## Finding the pressure that gives Ru (hcp) a wanted change in volume per atom

The aim is to find the pressure at which Ru (hcp) has a change in volume per atom of -2.3 %, to within 0.1 %. Runs are made with PBE in GPAW 26.7.0. The calculations are limited to 2.5, 5, 7.5 and 10 GPa, and no other settings are possible.

A first calculation at 2.5 GPa gives -0.8 %. First run: extreme setting, value too high. Only the settings on one side remain, so 5 GPa comes next. Result: -1.5 %. A linear estimate through the two latest runs points to about 7.9 GPa. Taking the nearest setting, 7.5 GPa, we obtain -2.3 %. With this, the target -2.3 % is met within the tolerance. The search is complete.